In this part I wanted to find out which of 15 crystals of space group P4_2/mnm that contain oxygen has a shear modulus of 72 GPa, within 4 GPa. I calculated the shear modulus for one candidate at a time with MACE-MPA-0 in MACE.

Earlier calculations give the formation energy for every candidate. I list them below.

| candidate | formation energy (eV/atom) |
|---|---|
| GeO2 | -1.784 |
| Cs3PtO2 | -1.039 |
| TiO2 | -3.180 |
| ZnO | -1.542 |
| SnO2 | -1.825 |
| HfO2 | -3.713 |
| CaBi2O6 | -1.488 |
| Ti2Sn3O10 | -2.343 |
| K3PtO2 | -1.089 |
| NbO2 | -2.591 |
| Be3B2O6 | -2.493 |
| MgAs2O6 | -1.654 |
| ZrO2 | -3.482 |
| CdBi2O6 | -1.033 |
| Ta2ZnO6 | -2.708 |

I chose the next candidate based on earlier results for crystals of space group P4_2/mnm that contain oxygen, where a higher formation energy usually comes with a lower shear modulus.

I started with K3PtO2, which gave 7 GPa. Since the result was below the target, I moved to a lower formation energy and tried NbO2 (-2.591 eV/atom), which gave 73 GPa. This crystal is the one I was looking for, so the search ended there.